The in-plane stress of ZnCdSn4O10 (Amm2) is to be brought to −4.83 GPa, within 0.50 GPa, by a suitable choice of biaxial strain in the (010) plane. The calculations use PBEsol in Quantum ESPRESSO 7.5. Only the settings -2, -1, +1 and +2 % are available for runs.

Starting at +2 %, the calculation gives 4.40 GPa. Here the value is too high, and more stretching needs more tensile stress. This points to +1 % as the next setting, which yields 2.30 GPa. A straight line through the last two runs reaches the target at about −2.4 %. The nearest available setting is −2 %, which gives −4.87 GPa. This is close enough to the target to fall within the tolerance, and the search finishes with three runs.